At what pressure does the mean nearest-neighbour distance of Sc3InN4 (Pm-3m) reach 2.2375 Å, within 0.0030 Å? We answer this with r2SCAN calculations in the unnamed plane-wave code. We can carry out calculations at 0, 5, 10, 15 and 20 GPa, and at no other settings.

Starting at 0 GPa, we obtain 2.2714 Å.
At this stage the value is too high. Given that pressure usually brings the atoms closer together, the next setting is 5 GPa, at 2.2540 Å.
The last two points, joined by a straight line, meet the target at about 9.7 GPa. We used 10 GPa, the nearest setting, which gives 2.2382 Å.
This is close enough to 2.2375 Å, and the search ends after three runs.

The runs described above are listed below in the order in which they were carried out.

| pressure (GPa) | mean nearest-neighbour distance (Å) |
|---|---|
| 0 | 2.2714 |
| 5 | 2.2540 |
| 10 | 2.2382 |